## Screening crystals of three elements for a given minimum direct gap

This entry searches 13 crystals of three elements for one with a minimum direct gap of 3.20 eV, within 0.10 eV. Candidates are calculated one by one with PBEsol+SOC in GPAW. Geometries were not relaxed here. They were taken from a relaxation with r2SCAN.

For every candidate, the mean atomic mass is already known. It is listed below.

\begin{tabular}{lr}
\hline
candidate & mean atomic mass (u) \\
\hline
NaGaO2 (P6\_3/mmc) & 31 \\
Ge2TeSe (Cm) & 88 \\
Cs2TeBr6 (Fm-3m) & 97 \\
TaIrGe (half-Heusler) & 149 \\
MgGeN2 (I-42d) & 31 \\
AlAuS2 (I-42d) & 72 \\
BaTiF6 (R-3m) & 37 \\
AgNbO3 (cubic perovskite) & 50 \\
Na2TeBr6 (Fm-3m) & 73 \\
BeGeN2 (I-42d) & 27 \\
NaAlS2 (I-42d) & 29 \\
Cs3NaH4 (Pmmm) & 53 \\
NaLi3H4 (Pmmm) & 6 \\
\hline
\end{tabular}

For crystals of three elements, earlier results indicate that the minimum direct gap is mostly smaller where the mean atomic mass is higher. The search uses this to decide which candidate to try. The first candidate is NaGaO2. Its minimum direct gap is 1.51 eV. The result is below the target. NaLi3H4 has a lower mean atomic mass (6 u) and is tried next. It gives 3.28 eV. This crystal meets the target. Done.